I have 13 crystals that contain antimony to choose from and want one with a Debye temperature of 385.19 K, within 10.00 K. The Debye temperature is calculated with LDA in CP2K 2026.2, candidate by candidate. I start from the mean nearest-neighbour distance of each candidate, known from earlier calculations:

\begin{tabular}{lrr}
\hline
candidate & structure & mean nearest-neighbour distance (Å) \\
\hline
In6SbAsP4 & C222 & 2.5676 \\
GaIn2Sb3 & P3m1 & 2.7109 \\
B4Sb3As & P-43m & 2.1539 \\
B4SbAs3 & P-43m & 2.0877 \\
ZnCdSn2Sb4 & I-4 & 2.6769 \\
KSbO3 & R-3 & 2.1172 \\
GaAlSb2 & Pmn2\_1 & 2.6263 \\
Al2Ga2SbAs3 & Cmm2 & 2.4713 \\
GaIn3SbAs3 & Amm2 & 2.5851 \\
InSbAsN & P3m1 & 2.3283 \\
Al3GaSb4 & Pm & 2.6315 \\
GaInSb2 & P-4m2 & 2.6826 \\
ScSbO4 & I4\_1/amd & 1.9174 \\
\hline
\end{tabular}

Earlier results on crystals that contain antimony link a larger mean nearest-neighbour distance to a lower Debye temperature in most cases, and I rely on that when picking candidates.

First I calculate ScSbO4, which gives 411.08 K. The result lies above the target. Next I take B4SbAs3, with a larger mean nearest-neighbour distance of 2.0877 Å, and obtain 622.09 K. The result for B4SbAs3 moved away from the target, against the rule of thumb, so the mean nearest-neighbour distance is not all that counts. I carry on with the search. Since the value is too high, I choose a crystal with a larger mean nearest-neighbour distance, namely GaIn3SbAs3 at 2.5851 Å. Its result is 241.08 K. A straight line through the last two results puts the target at a mean nearest-neighbour distance of about 2.3970 Å. Of the crystals left, InSbAsN comes nearest, with 2.3283 Å, and it gives 228.83 K. For InSbAsN the result went against the rule of thumb and away from the target. This tells me that more than the mean nearest-neighbour distance matters, and I go on with the search. To bring the value up, I go to a crystal with a smaller mean nearest-neighbour distance: KSbO3 (2.1172 Å). It gives 378.74 K. This candidate is the one I wanted, found after five runs.